Search for a given band gap among crystals that contain cadmium

For 13 crystals that contain cadmium, the band gap is calculated successively with HSE06@PBE in GPAW 26.7.0 until one is found with a value of 1.403 eV, within 0.090 eV. The crystal structures used in these calculations had previously been relaxed with PBE.

Each candidate's mean atomic mass has been determined previously and is shown below.

```
candidate    structure  mean atomic mass (u)
Mg3Zn4CdSe8       P3m1                    67
ZnCdSe2            R3m                    84
Zn2CdS3             R3                    57
MgCd2Br6         P-3m1                    81
MgCdSn3Se5          Cm                    89
MgCd2SnO4         Amm2                    54
CdHg5S6             C2                   109
Cd5Te4Se            Cm                   115
Cd4TeS3           Pmm2                    84
Cd2HgTe3        C222_1                   135
Cd3BrCl3F2        Fmm2                    62
ZnCdSn2O6           R3                    51
MgZn2CdO4         Amm2                    41
```

Prior results for crystals that contain cadmium suggest that the band gap is mostly smaller where the mean atomic mass is higher, and the search makes use of this relation. The search begins with Zn2CdS3, for which the calculation gives 2.606 eV. This result is too high, so a crystal with a higher mean atomic mass is taken next: MgCdSn3Se5, whose mean atomic mass is 89 u. It gives 0.743 eV. The last two results, taken along a straight line, suggest a mean atomic mass near 78 u. Among those not yet calculated, MgCd2Br6 comes closest at 81 u. Its result is 3.077 eV. As the result is too high, ZnCdSe2 is chosen next, its mean atomic mass of 84 u being higher. It produces 1.425 eV. With this value the search is complete, as this crystal meets the requirement.